Target mean nearest-neighbour distance among crystals that contain silicon

Which of 10 crystals that contain silicon has a mean nearest-neighbour distance of 1.8010 Å, within 0.0300 Å? Candidates are calculated one at a time with rVV10 in the unnamed plane-wave code.

The table gives the known mean atomic mass for every candidate.

| candidate | structure | mean atomic mass (u) |
|---|---|---|
| AlSiTe | R-3m | 60.89 |
| TaPtSi2 | Pmn2_1 | 108.05 |
| Si3GeS8 | I-42m | 34.45 |
| SiS2 | CdI2 type | 30.74 |
| Si4Ge2PbC3 | P3m1 | 50.08 |
| ScSiSe3 | R-3 | 61.99 |
| Si2C3 | R3m | 18.44 |
| SiO2 | CdI2 type | 20.03 |
| Si6GeC5 | P3m1 | 25.10 |
| SnGeSiC | R3m | 57.86 |

The choice of candidates is guided by earlier results for crystals that contain silicon. In these, the mean nearest-neighbour distance is mostly larger when the mean atomic mass is higher.

Starting with TaPtSi2, the result is 2.5218 Å. The value lies above the target. The next choice is Si3GeS8, with a lower mean atomic mass of 34.45 u. It gives 2.1820 Å. The result is above the target. A lower mean atomic mass is chosen next: Si2C3, with 18.44 u, which gives 1.7473 Å. A linear estimate from the last two results places the target near a mean atomic mass of 20.42 u. The closest remaining candidate is SiO2, at 20.03 u, which gives 1.8136 Å. This value is within the tolerance. The search ends with this crystal, after four runs.